The search seeks, among 12 crystals of space group P4/mmm, one with a shear modulus of 37.01 GPa to within 3.00 GPa, calculating each candidate in turn with MACE-MPA-0 in MACE.

From earlier calculations, the candidates have the following mean nearest-neighbour distances.

\begin{tabular}{lr}
\hline
candidate & mean nearest-neighbour distance (Å) \\
\hline
Ti4Cu3Ir & 2.668 \\
NiPdSi4 & 2.392 \\
LaIn2Sn & 3.337 \\
Mg4As2S & 2.647 \\
K6BiAs & 3.613 \\
KLaNb2O6 & 2.191 \\
TiCo6AgC2 & 2.032 \\
Sr2TaAlO6 & 2.107 \\
Ta2FeRu & 2.675 \\
Ba2SrRu3O9 & 2.173 \\
NbP4 & 2.283 \\
CaEuTi2O6 & 2.117 \\
\hline
\end{tabular}

Candidates are selected according to a trend among crystals of space group P4/mmm: earlier results show that a larger mean nearest-neighbour distance mostly goes with a lower shear modulus.

The first calculation, of Sr2TaAlO6, yields 100.57 GPa. The value is too high. LaIn2Sn is calculated next, because its mean nearest-neighbour distance of 3.337 Å is larger. The result is 28.25 GPa. To raise the result, Ta2FeRu, with a smaller mean nearest-neighbour distance of 2.675 Å, is calculated next: 65.42 GPa. The results so far and the search rule place the sought crystal at a mean nearest-neighbour distance between 2.675 Å and 3.337 Å, but none of the remaining candidates falls in this range. The closest result, 28.25 GPa, was obtained for LaIn2Sn.